## Adjustment of the volume per atom of NbP (I4_1md) by variation of the biaxial strain in the (100) plane

This page records a search for the biaxial strain in the (100) plane that gives NbP (I4_1md) a volume per atom of 16.12 Å³, within 0.02 Å³. All runs were made with PET-MAD-S 1.6 in UPET. Runs can be performed at the following settings only: 0, +0.5, +1 and +1.5 %.

A first run at 0 % gives 15.99 Å³. Because stretching a crystal usually gives it more volume, a value that is too low indicates on which side the next setting should lie. The setting +1 % was taken and yielded 16.18 Å³. A straight line through the last two runs reaches the target at about +0.68 %. The nearest available setting, +0.5 %, gives 16.08 Å³. No available setting gives a result within the tolerance. The target of 16.12 Å³ lies between the results for the neighbouring settings +0.5 % and +1 %, but neither result is close enough. The closest is +0.5 %, with 16.08 Å³. A straight line between the two results reaches 16.12 Å³ at about +0.70 %.